Among 12 crystals of space group C2/m that contain selenium, we look for one with a minimum direct gap of 0.561 eV within 0.030 eV, calculating the minimum direct gap with LDA in GPAW 26.7.0 for one candidate at a time. The crystal structures come from an earlier relaxation with PBE+D3(BJ). Each candidate comes with a known mean atomic mass, collected in the table below.

\begin{tabular}{lr}
\hline
candidate & mean atomic mass (u) \\
\hline
WSeS & 98.3 \\
SnSeS & 76.6 \\
W2Se3S & 106.1 \\
As2Se3 & 77.4 \\
WMoSe4 & 99.3 \\
NbSe2Br2 & 82.1 \\
MoTeSe & 100.8 \\
HfSeS & 96.5 \\
W2TeSe3 & 122.0 \\
In2SeS & 85.2 \\
Hf3Se2S4 & 91.3 \\
Ga3SeS2 & 58.7 \\
\hline
\end{tabular}

Among crystals of space group C2/m that contain selenium, a higher mean atomic mass mostly goes with a larger minimum direct gap, according to earlier results. The search uses this to pick the next candidate.

We calculate MoTeSe first and obtain 0.892 eV.

This is too high, so we turn to a crystal with a lower mean atomic mass: NbSe2Br2, with 82.1 u, which gives 0.627 eV.

Drawing a straight line through the two latest results, we expect the target at a mean atomic mass of about 77.4 u. We take As2Se3, at 77.4 u the closest left, and obtain 0.572 eV.

This crystal is the one the search looks for, so it ends here.